Which of the crystals of space group R-3m that contain tellurium reaches the wanted formation energy

We search 14 crystals of space group R-3m that contain tellurium for a formation energy of -1.45 eV/atom within 0.05 eV/atom, running PET-OMat-S in UPET for one candidate after another. Known values of mean nearest-neighbour distance from earlier calculations are collected here for all candidates.

| candidate | mean nearest-neighbour distance (Å) |
|---|---|
| AuIrTe2 | 2.623 |
| PtTe | 2.628 |
| AgInTe2 | 3.009 |
| KNdTe2 | 3.294 |
| Fe2TeSe | 2.460 |
| TbLuTe2 | 3.037 |
| Pt4GeTe5 | 2.796 |
| CuSbTe2 | 2.899 |
| Sc2TeSe | 2.777 |
| GdLuTe2 | 3.050 |
| Cd5TeSe2S2 | 2.831 |
| InBiTe2 | 3.231 |
| LiSbTe2 | 3.051 |
| LiScTe2 | 2.958 |

For crystals of space group R-3m that contain tellurium, earlier results link a larger mean nearest-neighbour distance to a lower formation energy in most cases. This trend guides which candidate is tried next. We start with PtTe. Its formation energy comes out as -0.36 eV/atom. Too high. The next candidate, LiSbTe2, has a larger mean nearest-neighbour distance of 3.051 Å and gives -0.45 eV/atom. That is too high, so a crystal with a larger mean nearest-neighbour distance comes next: KNdTe2, with a mean nearest-neighbour distance of 3.294 Å. It gives -1.43 eV/atom. This crystal meets the target of -1.45 eV/atom within tolerance, so the search stops.